Goal: a mean nearest-neighbour distance of 2.5202 Å (tolerance 0.0020 Å) for AlIn5P6 (Pm), by adjusting the biaxial strain in the (001) plane. Method: PBE in VASP 6.6.1. In this setup, runs are possible only at -2, -1, 0, +1 and +2 %.

At 0 %, the first result was 2.5091 Å. At this point the result is too low. I know that stretching a crystal usually moves its atoms apart, so the next setting to try is +2 %. It gave 2.5291 Å.

A straight line through the last two runs reaches the target at about +1.1 %. The nearest available setting is +1 %, which gave 2.5207 Å. The result lies within the tolerance of the target, so no further runs are needed.